Which of 12 films that contain zinc has an electron affinity of 4.12 eV, within 0.04 eV? The electron affinity is calculated with HSE06@PBE in GPAW, one candidate at a time. The structures used were those relaxed previously with LDA, a separate method.

For each candidate, previous calculations provide the band gap, as shown below.

| candidate | crystal structure | film | band gap (eV) |
|---|---|---|---|
| Zn2CdSe3(11-20) | P3m1 | 6.1 Å | 2.8 |
| Zn3SeS2(100) | Imm2 | 7.6 Å | 3.6 |
| ZnCdSe2(11-20) | P3m1 | 8.1 Å | 2.8 |
| MgZnSe2(11-20) | R3m | 8.1 Å | 3.4 |
| MgZn3O4(11-20) | P3m1 | 4.8 Å | 3.7 |
| Mg4ZnO5(001) | Immm | 22.1 Å | 3.6 |
| ZnSnO3(001) | C2/m | 17.4 Å | 3.1 |
| ZnS(10-10) | P6_3mc | 10.8 Å | 2.2 |
| ZnSiN2(11-20) | R3m | 4.5 Å | 2.4 |
| Zn2GeS4(101) | I-42m | 9.3 Å | 3.8 |
| ZnGeN2(100) | Pna2_1 | 13.5 Å | 2.4 |
| ZnCd2SeS2(010) | Cm | 8.0 Å | 2.8 |

For films that contain zinc, previous results indicate that the electron affinity is mostly smaller where the band gap is larger. Candidates are chosen accordingly. The calculation for MgZnSe2(11-20), the first candidate, gives an electron affinity of 3.22 eV. The result falls short of the target, so the search turns to a smaller band gap. With ZnCdSe2(11-20), whose band gap is 2.8 eV, the value is 3.64 eV. As the value is below the target, ZnSiN2(11-20) is tried next, having a smaller band gap (2.4 eV). It yields 4.15 eV. The crystal therefore meets the requirement, and the search stops after three runs.